Finding the shear strain between [1-100] and [0001] at which Ti6Si2B (P-62m) reaches a target mean nearest-neighbour distance

At which shear strain between [1-100] and [0001] does the mean nearest-neighbour distance of Ti6Si2B (P-62m) reach 2.462 Å, within 0.002 Å? This question is answered by calculations with r2SCAN in the unnamed code. Each run must use one of the following settings: 0, +1.5, +3 and +4.5 %.

We begin at 0 % and obtain 2.495 Å.

An initial value above the target, obtained at the limit of the range, left settings on only one side to try. Next was +3 %: 2.473 Å.

A linear estimate from the last two runs places the target near +4.5 %. We therefore run at +4.5 %, the closest setting available, and obtain 2.462 Å.

The result falls within the tolerance, and the search stops after three runs.

A complete list of the runs, given in the order in which they were performed, appears in the table below.

```
strain (%),mean nearest-neighbour distance (Å)
0,2.495
3,2.473
4.5,2.462
```